Strain along [11-20] under uniaxial stress required for a target mean nearest-neighbour distance in PtSnS4 (P3m1)

Target: a mean nearest-neighbour distance of 2.473 Å for PtSnS4 (P3m1), to within 0.001 Å. Variable: strain along [11-20] under uniaxial stress. Calculations: PET-OMat-S+D3(BJ), UPET. Calculations are available only at -2.4, -1.6, -0.8 and 0 %.

Starting at 0 %, the value obtained is 2.483 Å. It is known that stretching a crystal usually moves its atoms apart. As the value so far is too high, the search continued with -0.8 %. The result was 2.478 Å. A straight line through the last two runs reaches the target at about -1.60 %. The nearest available setting is -1.6 %, which gives 2.473 Å. This is within the tolerance of the target, and the search ends.